HfC (rock salt): biaxial strain in the (001) plane required for a target volume per atom

At what biaxial strain in the (001) plane does the volume per atom of HfC (rock salt) come to 12.110 Å³, within 0.020 Å³? This is settled by calculations with PBEsol in GPAW 26.7.0. No settings other than -1, -0.5, 0, +0.5 and +1 % were accessible to the calculations.

The initial run at 0 % yields 12.298 Å³.

The value so far is too high. Since stretching a crystal usually gives it more volume, the next setting is -1 %, which gives 12.101 Å³.

This is close enough to the target, and two runs suffice.